Exercise: at which thickness of a film with (11-20) faces does the surface energy of NiAg (WC type) reach 1.019 J/m², within 0.007 J/m²? We answer this with PET-OMat-S calculations in UPET 0.3.1. Consider only 5.5, 6.8, 8.2 and 9.6 Å, since runs at any other setting are not possible here.

At 5.5 Å, the calculation yields 1.167 J/m². At the outermost setting the value is too high. The remaining candidates all lie on one side, and the next is 8.2 Å. This run gives 1.053 J/m². The change was in the right direction but insufficient. Continuing to 9.6 Å gives 1.021 J/m². The value is accepted. In total, three runs were made.